CdCu7O8 (P3m1): choosing the biaxial strain in the (0001) plane to obtain a given mean nearest-neighbour distance

To find the biaxial strain in the (0001) plane that brings the mean nearest-neighbour distance of CdCu7O8 (P3m1) to 1.9689 Å within 0.0005 Å, a series of PET-OMat-S calculations was run in UPET 0.3.1. Calculations are, however, available only at -1.5, -1, -0.5 and 0 %, so the answer must be drawn from these settings alone.

A first calculation at 0 % produces 1.9701 Å. It is known that stretching a crystal usually moves its atoms apart. As the result obtained so far is too high, the search moves accordingly to −1 %, where the value is 1.9649 Å. The target lies between the results at −1 % and 0 %, so the next run is at −0.5 %, between the two. It gives 1.9676 Å. Although the target of 1.9689 Å is bracketed by the results for −0.5 % and 0 %, two neighbouring settings, it is not matched within the tolerance by either. The best available is 0 %, at 1.9701 Å. A linear estimate places the target at about −0.24 %.